Target: a mean nearest-neighbour distance of 2.450 Å, within 0.030 Å. Candidates: 10 crystals of three elements. Method: vdW-DF-cx in VASP, one crystal per run. The mean atomic mass is already known for every candidate and is listed below.

\begin{tabular}{lr}
\hline
candidate & mean atomic mass (u) \\
\hline
InAlN2 (P3m1) & 42.45 \\
Lu2MgAl (Heusler) & 100.31 \\
Pd2BiSb (P-6m2) & 135.90 \\
Zn2AgAu (Heusler) & 108.90 \\
Ti2SiC (P6\_3/mmc) & 33.96 \\
AlBAs2 (R3m) & 46.91 \\
AlWN2 (P3m1) & 59.71 \\
In2PN (P-3m1) & 68.66 \\
Ta3NbC4 (Pmmm) & 85.47 \\
HfGeO3 (cubic perovskite) & 59.82 \\
\hline
\end{tabular}

Among crystals of three elements, a higher mean atomic mass has mostly gone with a larger mean nearest-neighbour distance in earlier results, and this guides which candidate to try next.

The calculation for Lu2MgAl, our first candidate, returns 3.081 Å. Since the value is too high, the next choice is AlBAs2, whose mean atomic mass of 46.91 u is lower. It yields 2.190 Å. A straight line through the last two results suggests a mean atomic mass near 62.49 u. HfGeO3, at 59.82 u, is the nearest remaining candidate and yields 2.200 Å. The result falls short, so we pick Ta3NbC4, with a higher mean atomic mass of 85.47 u. Its result is 2.220 Å. Where this leaves us: the wanted crystal should have a mean atomic mass no lower than 85.47 u and no higher than 100.31 u. No candidate left untried meets that condition, so the search is closed after four runs. The best result was 2.220 Å, obtained for Ta3NbC4.